# Screening of crystals of four elements for a target effective electron mass

The task is to find which of 13 crystals of four elements has an effective electron mass of 0.30 mₑ, within 0.02 mₑ. The effective electron mass is calculated for one candidate at a time with PBEsol in VASP 6.6.1.

Values of minimum direct gap for each candidate, from earlier calculations, are listed below.

| candidate | minimum direct gap (eV) |
|---|---|
| YSc5InN7 (Cm) | 0.99 |
| Al2InSb2As (Cm) | 0.53 |
| VIn2PO8 (Amm2) | 2.96 |
| Y2SiGeO7 (Cm) | 4.45 |
| CaGaTlN2 (Cm) | 0.69 |
| Ga3In3AsP5 (P3m1) | 0.58 |
| Be3CdSeS3 (Amm2) | 1.68 |
| HfSiGe2O8 (P2/m) | 1.85 |
| BaZrSi2O7 (Imma) | 2.12 |
| CaZnGe2O6 (P4/mmm) | 1.82 |
| Al3GaB2N6 (P3m1) | 3.54 |
| Mg3Zn4Se4S3 (Imm2) | 1.81 |
| CaCu2SiTe4 (I-42m) | 1.22 |

The selection uses a trend from earlier results for crystals of four elements: where the minimum direct gap is larger, the effective electron mass is mostly larger. First run: VIn2PO8, with an effective electron mass of 0.52 mₑ. Since the value is above the target, CaZnGe2O6 is chosen next for its smaller minimum direct gap of 1.82 eV. It yields 0.43 mₑ. Above target. Next is CaCu2SiTe4, with a smaller minimum direct gap (1.22 eV). Result: 0.52 mₑ. With CaCu2SiTe4 the deviation increased, against the expected trend. The minimum direct gap alone does not account for the result, so further runs follow. Since the value is above the target, Al2InSb2As is chosen next for its smaller minimum direct gap of 0.53 eV. It yields 0.06 mₑ. From a straight line through the two most recent results, the target lies at a minimum direct gap of about 0.89 eV. The next run is therefore YSc5InN7 (minimum direct gap 0.99 eV), giving 0.30 mₑ. The result matches the target, which identifies this crystal as the one sought and ends the search.